Finding the biaxial strain in the (001) plane at which Na2Mg3P2S (P4/mmm) reaches a target volume per atom

To find the biaxial strain in the (001) plane that gives Na2Mg3P2S (P4/mmm) a volume per atom of 18.312 Å³ (within 0.040 Å³), I ran a series of PBEsol calculations in SIESTA. Runs can be set up at -2.4, -1.6, -0.8 and 0 %, but not at any setting other than these.

The first run, at 0 %, gives 19.066 Å³. The value so far is too high. Since stretching a crystal usually gives it more volume, the next setting to try is −1.6 %, which gives 18.573 Å³. A linear estimate based on the last two runs suggests −2.45 %. The closest setting is −2.4 %, and the calculation there gives 18.328 Å³. This result is close enough to 18.312 Å³, and the search ends after three runs.

Below is a summary of the runs discussed so far, listed in the order they were done.

| strain (%) | volume per atom (Å³) |
|---|---|
| 0 | 19.066 |
| −1.6 | 18.573 |
| −2.4 | 18.328 |